# Searching over the share of O replaced by S for a target Debye temperature in Na4SiGeO6 (Cm)

At what share of O replaced by S does the Debye temperature of Na4SiGeO6 (Cm) reach 292.22 K, to within 6.00 K? We answer this with calculations using SevenNet-l3i5 in SevenNet. Calculations are possible at 16.7, 66.7, 83.3 and 100 %, but not at any setting in between.

We start at 16.7 %, which gives 375.98 K. At the extreme setting the value is too high. With no setting further out to try, the search has to continue on the opposite side, and 66.7 % is the next candidate. Its result is 292.14 K. This is within the tolerance, so the search stops here.